Controlling the mean nearest-neighbour distance of Hf2SnPbO6 (P4/mmm) through the pressure

The aim was to find the pressure at which the mean nearest-neighbour distance of Hf2SnPbO6 (P4/mmm) reached 2.1844 Å within 0.0020 Å. This was determined from PET-OMAD-S calculations in UPET. The grid of settings comprised 0, 3, 6 and 9 GPa only.

The first run, at 3 GPa, gave 2.2062 Å.

The run so far had given a value that was too high. The next setting, 9 GPa, was taken on the side indicated because pressure usually brings the atoms closer together. It yielded 2.1842 Å.

This agreed with the target of 2.1844 Å within the tolerance, and no more runs were needed after two runs.

Interpolation between the runs placed exactly 2.1844 Å at about 8.95 GPa.